Task: find the biaxial strain in its plane at which As2Te3 (single layer) has a minimum direct gap of 0.64 eV (tolerance 0.01 eV). Method: r2SCAN, in VASP. Runs can be made only at 0, +1.2, +2.4 and +4.8 %.

First result, at 0 %, is 0.86 eV. Since the first run already sat at an end of the range and came out too high, every remaining candidate lies on one side of it. Next: +1.2 %. Result: 0.80 eV. Estimate (straight line, last two runs): +4.4 %. Available setting closest to it: +4.8 %, with 0.64 eV. This is close enough to the target, and the search ends here after three runs.